Which of 14 crystals of space group C2/m has a transverse speed of sound of 2.1 km/s, within 0.1 km/s? To find out, the transverse speed of sound is calculated with CHGNet 0.3.0 in the chgnet package, one candidate at a time.

From earlier calculations, the mean nearest-neighbour distance of each candidate is already known:

```
candidate  mean nearest-neighbour distance (Å)
Sr4MnCuO6                                2.135
ZrTi2NbO8                                2.015
Ti2TaNbO8                                2.010
Li2TiCoO4                                2.031
CaFeBrO2                                 2.244
HfTi2NbO8                                2.013
Ti2NbVO8                                 1.986
Mn4ZnO8                                  1.988
HfV3O8                                   1.921
Na2FeCoF6                                2.124
Er2Si2O7                                 1.752
Y2Si2O7                                  1.758
Lu2Si2O7                                 1.744
Na2MnFeF6                                2.156
```

Within crystals of space group C2/m, earlier results link a larger mean nearest-neighbour distance to a lower transverse speed of sound in most cases. That link steers the choice.

1. We begin with ZrTi2NbO8. Its transverse speed of sound comes out as 3.5 km/s.
2. Since the result is too high, the search turns to CaFeBrO2, whose mean nearest-neighbour distance is larger at 2.244 Å. Its result is 2.1 km/s.

That is close enough to the target to end the search, after two runs, with this crystal.